Finding the strain along [110] under uniaxial stress for a set transverse strain in ZrHfGe2O8 (I-4)

Here, PET-MAD-S 1.6 calculations in UPET 0.3.1 locate the strain along [110] under uniaxial stress that gives ZrHfGe2O8 (I-4) a transverse strain of −0.16 % to within 0.03 %. Only the settings -1, -0.5, +0.5 and +1 % are available for this search.

The first run, at −1 %, gives 0.33 %.

The value so far is too high. Since a crystal that is stretched in one direction usually shrinks across it, the search moves to −0.5 %, which gives 0.16 %.

By a linear estimate from the last two runs, the target lies at about +0.44 %. At the nearest setting, +0.5 %, the result is −0.16 %.

The run at +0.5 % meets the target of −0.16 % with −0.16 %, after three runs in all.